# On the effective electron mass of crystals of space group Fm-3m and the choice of a crystal with a set value

The question is which of 14 crystals of space group Fm-3m has an effective electron mass of 0.482 mₑ, within 0.009 mₑ. The effective electron mass is calculated with LAK in VASP, one candidate at a time. The atomic positions and cell shapes had been optimized beforehand with r2SCAN. Values of the minimum direct gap from earlier calculations are available for all candidates and are given in the table.

| candidate | minimum direct gap (eV) |
|---|---|
| Cs2AgSbBr6 | 2.398 |
| K2InAuCl6 | 0.333 |
| Cs2RbAsBr6 | 3.232 |
| K2AgSbBr6 | 2.389 |
| Na2AgSbBr6 | 2.388 |
| K2ScAuCl6 | 2.915 |
| KSn2BiO6 | 1.791 |
| Li2AgSbBr6 | 2.388 |
| Ba2ZrPbO6 | 2.821 |
| K3InCl6 | 4.649 |
| K2GeBr6 | 1.147 |
| Rb2AgSbBr6 | 2.388 |
| BaSrHf2O6 | 4.485 |
| K2AuSbCl6 | 1.846 |

Earlier results for crystals of space group Fm-3m show that those with a larger minimum direct gap mostly have a larger effective electron mass, and this trend guided the choice.

The search begins with Na2AgSbBr6, which gives 0.289 mₑ. The value being too low, the search turns to K3InCl6, which has a larger minimum direct gap (4.649 eV). Its calculated value is 0.478 mₑ. Its result meets the target of 0.482 mₑ within the tolerance, which identifies it as the crystal sought.